## WSiGe (Cmcm): adjusting strain along [100] under uniaxial stress to reach a prescribed volume per atom

Calculations with LDA, performed in GPAW 26.7.0, are used to determine the strain along [100] under uniaxial stress at which the volume per atom of WSiGe (Cmcm) equals 13.78 Å³ to within 0.02 Å³. Within this study, a crystal can be evaluated at -1.6, -0.8, 0, +0.8 and +1.6 % only.

The search begins at 0 %, where the result is 13.89 Å³.

The result up to this point is too high. Given that stretching a crystal usually gives it more volume, the setting -0.8 % is examined next. It gives 13.81 Å³.

The direction of the last step was correct, but its size was insufficient. At -1.6 %, further along, the result is 13.73 Å³.

The adjacent settings -1.6 % and -0.8 % enclose the target of 13.78 Å³ between their results, and no further setting lies between them. Neither result is within the tolerance. The closest result is that of -0.8 %, 13.81 Å³, and a straight line between the two reaches the target near -1.10 %.